Exercise: at which pressure does the density of AlB2N3 (P6_3/mmc) reach 2.39 g/cm³, within 0.03 g/cm³? We answer this with SevenNet-l3i5+D3(BJ) calculations in SevenNet 0.13.0. Consider only 0, 1.5, 3 and 6 GPa, since runs at any other setting are not possible here.

The first run, at 0 GPa, gives 2.21 g/cm³.

With the value too low, the next setting is chosen on the side indicated by the fact that pressure raises the density. This is 1.5 GPa, and the result is 2.39 g/cm³. This lies within the tolerance, and the search ends.